Goal: the strain along [010] under uniaxial stress that brings the band gap of MnCdS2 (Cm) to 1.22 eV, within 0.01 eV. Each run is a calculation with PBEsol in VASP. For reference, the settings that can be run are -2.4, -1.6, -0.8 and 0 %. Values in between cannot be computed directly.

Starting at 0 %, the calculation gives 1.27 eV. The value from the first run, taken at an end of the range, was too high. The settings left to try all lie on the same side of it. Of these, −1.6 % is next, with a result of 1.22 eV. The target of 1.22 eV is now met within the tolerance, so the search ends after two runs.